At what biaxial strain in the (001) plane does the mean nearest-neighbour distance of Al3Ga3AsN5 (Cm) come to 1.999 Å, within a tolerance of 0.001 Å? Calculations with PBE in VASP are used to find out. Calculations for this entry are available only at -1, 0, +1 and +2 %.

At 0 %, the starting point, the calculation yields 1.986 Å. So far the result is too low. It is known that stretching a crystal usually moves its atoms apart, so +1 % is the natural next step, and it gives 1.993 Å. By a linear estimate from the last two runs, the target should lie near +1.9 %. Using the closest available setting, +2 %, gives 1.999 Å. The result lies within the allowed deviation from the target, so the search ends after three runs.